Search over biaxial strain in the (100) plane for the target density of SiSn3 (P-4m2)

We looked for the biaxial strain in the (100) plane at which the density of SiSn3 (P-4m2) comes to 5.416 g/cm³, allowing a tolerance of 0.010 g/cm³. Each run used GFN1-xTB in tblite 0.8.0. Calculations are available only at the following settings: -4.5, -3, -1.5 and 0 %.

The first run, at 0 %, gives 5.202 g/cm³. The value so far is too low. Since stretching a crystal usually lowers its density, the next setting to try is -1.5 %, which gives 5.274 g/cm³. A straight line through the last two runs reaches the target at about -4.5 %. The nearest available setting is -4.5 %, which gives 5.418 g/cm³. With 5.418 g/cm³ at -4.5 %, the target of 5.416 g/cm³ is met. In total the search used three runs.